# Search over biaxial strain in its plane for a target minimum direct gap in BiSbSe3 (single layer)

Calculations with SCAN in VASP were used to establish at which biaxial strain in its plane the minimum direct gap of BiSbSe3 (single layer) comes to 0.954 eV, with a tolerance of 0.010 eV. These calculations start from structures relaxed with a different method, PBE. Calculations are available only at 0, +1, +2 and +3 %.

At 0 %, the first calculation yielded 1.018 eV. The first run was made at the extreme end of the available settings, and its result was too high. Only settings on one side therefore remain, and +2 % was taken next. It gave 0.879 eV. A straight line through the last two runs reaches the target at about +0.9 %. The nearest available setting, +1 %, gave 0.951 eV. The required value of 0.954 eV is reproduced within the tolerance. No further settings were tried.